### The shear modulus of crystals that contain aluminium: locating a target value

Calculations with SevenNet-l3i5 in SevenNet 0.13.0 are used to search 11 crystals that contain aluminium for one with a shear modulus of 22.63 GPa, within 2.00 GPa. Only one candidate is calculated at a time.

The formation energy of each candidate is known from earlier calculations and is listed in the table below.

| candidate | formation energy (eV/atom) |
|---|---|
| Al4InP5 (R3m) | -0.54 |
| Th2Al (I4/mcm) | -0.24 |
| Hf8Al3Ga (P422) | -0.32 |
| Al3Ga3As2P4 (Pmm2) | -0.50 |
| Al3GaIn2Sb3As3 (Cm) | -0.23 |
| V2ZnAl (P4/mmm) | -0.12 |
| Y2AlFe2Sb (Amm2) | -0.38 |
| AlGa3As2P2 (P-4m2) | -0.44 |
| Al2AsP (Ima2) | -0.57 |
| Li2AlGaO4 (C2/m) | -2.34 |
| Al2GaB3N6 (P3m1) | -0.78 |

Among crystals that contain aluminium, a higher formation energy has mostly been found to go with a lower shear modulus. The choice of candidates is guided accordingly.

Al2GaB3N6 is calculated first. The result is 66.64 GPa.

Since the result exceeds the target, the next candidate should have a higher formation energy. Al3GaIn2Sb3As3 is chosen (-0.23 eV/atom), and 20.70 GPa is obtained.

This crystal meets the target within the tolerance, and no further candidates are examined after two runs.